Calculations with r2SCAN in GPAW 26.7.0 were used to find the pressure at which the mean nearest-neighbour distance of BaF2 (fluorite) came to 2.596 Å, to within 0.004 Å. Runs were available for 0, 2, 4, 6 and 8 GPa, and only for these.

Starting at 0 GPa, the calculation returned 2.685 Å.

The value so far was too high. Because pressure usually brings the atoms closer together, the next run used 4 GPa, which gave 2.634 Å.

The direction was right but the target was not yet reached, so a run at 6 GPa followed, giving 2.614 Å.

From the last two runs, a linear estimate placed the target near 7.8 GPa. Since 8 GPa was the closest available setting, it was used, giving 2.595 Å.

With 2.595 Å at 8 GPa, the target of 2.596 Å was met. In total, four runs were made.